### Finding the biaxial strain in the (001) plane that gives Zr7C3N4 (C2/m) a wanted volume per atom

At which biaxial strain in the (001) plane does the volume per atom of Zr7C3N4 (C2/m) reach 12.40 Å³, within 0.03 Å³? We answer this with PBE calculations in VASP 6.6.1. The choice is limited to -1.6, -0.8, 0, +0.8 and +1.6 %, the only settings at which runs can be made.

The search begins at 0 %, which gives 12.54 Å³. The current value is too high. Since stretching a crystal usually gives it more volume, we choose -1.6 %, and the result is 12.26 Å³.

A straight line through the last two runs reaches the target at about -0.80 %. The nearest available setting is -0.8 %, which gives 12.40 Å³. This is within the tolerance, so the search stops here.